### Lattice parameter c of NaLiSn4Cl10 (I422) as a function of pressure

At which pressure does the lattice parameter c of NaLiSn4Cl10 (I422) reach 12.68 Å, within 0.04 Å? Calculations with r2SCAN in VASP answer this. The available settings are limited to 0, 2, 4 and 6 GPa.

The run at 2 GPa comes first and gives 13.13 Å. It is known that pressure usually shortens the lattice parameters. The value so far being too high, 4 GPa was chosen next and gave 12.87 Å. A linear estimate from the last two results puts the target near 5.5 GPa. The closest setting is 6 GPa, which gives 12.68 Å. This meets the target of 12.68 Å within the tolerance, and the search stops after three runs.